# Search among crystals that contain nitrogen for a specified value of the minimum direct gap

Calculations with PBEsol+D3(BJ) in GPAW are used to find, among 11 crystals that contain nitrogen, a crystal whose minimum direct gap equals 2.914 eV to within 0.100 eV. Only one candidate is calculated at a time. All calculations were performed on structures previously relaxed with r2SCAN.

Known values of the mean atomic mass are collected for every candidate in the table below.

```
candidate  structure  mean atomic mass (u)
NaNO2           Imm2                  17.2
GaSb3N4         P3m1                  61.4
AlGa3B2N6         Cm                  28.5
Si3N4          Fd-3m                  20.0
Ge2SnN4       P2_1/m                  45.7
Ga5InN6         P3m1                  45.6
CuCSN            R3m                  30.4
AlGa5N6           R3                  38.3
AlN        rock salt                  20.5
GaAl3N4           Cc                  25.8
AlN         P6_3/mmc                  20.5
```

Candidates were chosen with reference to earlier results for crystals that contain nitrogen, which show that a higher mean atomic mass mostly goes with a smaller minimum direct gap.

The first candidate is Ga5InN6, for which a minimum direct gap of 0.801 eV is obtained. Since the value is too low, the search moves to a lower mean atomic mass. For GaAl3N4, with 25.8 u, 3.195 eV is obtained. From a linear estimate, a mean atomic mass of about 28.1 u is expected to give the target. The calculation is therefore performed for AlGa3B2N6 (28.5 u), the closest remaining candidate, giving 1.610 eV. The search for a crystal with 2.914 eV was ended after three runs. The results indicate that such a crystal should have a mean atomic mass between 25.8 u and 28.5 u, yet the untried candidates all lie outside this range. The closest result is that of GaAl3N4, 3.195 eV.